The target is a formation energy of −2.8439 eV/atom, with a tolerance of 0.1000 eV/atom, among 13 crystals of space group I-42m. Each candidate is calculated separately with r2SCAN in VASP 6.6.1. Earlier calculations give the mean nearest-neighbour distance for every candidate, listed below.

| candidate | mean nearest-neighbour distance (Å) |
|---|---|
| Cu2HgSiSe4 | 2.38 |
| Ga2CdPbAs4 | 2.53 |
| In2CdSnP4 | 2.54 |
| CaHfAl2O6 | 1.95 |
| ZrHf2GeO8 | 1.94 |
| Li2HgSiTe4 | 2.62 |
| MgAu2GeSe4 | 2.48 |
| BaNbAl2O6 | 2.02 |
| CdCu2GeTe4 | 2.61 |
| CdCu2GeSe4 | 2.44 |
| ZnCu2GeSe4 | 2.41 |
| AlGaAg2S4 | 2.34 |
| TiCoCu2Se4 | 2.41 |

Among crystals of space group I-42m, a larger mean nearest-neighbour distance has mostly gone with a higher formation energy in earlier results, so the next candidate is chosen accordingly.

I started with AlGaAg2S4 and got a formation energy of −0.7450 eV/atom. Too high. The next candidate is CaHfAl2O6, whose mean nearest-neighbour distance is smaller at 1.95 Å, and it gives −3.3932 eV/atom. Drawing a straight line through the last two results gives a mean nearest-neighbour distance of roughly 2.03 Å. The closest remaining match is BaNbAl2O6 at 2.02 Å, with a result of −2.8326 eV/atom. The value is acceptably close to −2.8439 eV/atom, which makes this crystal the answer.